Our aim is a band gap of 3.9 eV for Al3B5N8 (Cm), within 0.1 eV, by choosing the share of Al replaced by Sc. We find the right setting through r2SCAN calculations done with GPAW. We are restricted here to a fixed set of settings, namely 0, 33.3, 66.7 and 100 %.

The first run, at 66.7 %, gives 2.4 eV. Since the result is too low and one run does not show which way to move, a second run follows at 0 %. It yields 3.9 eV. With this, the target of 3.9 eV is met within the tolerance, and we stop.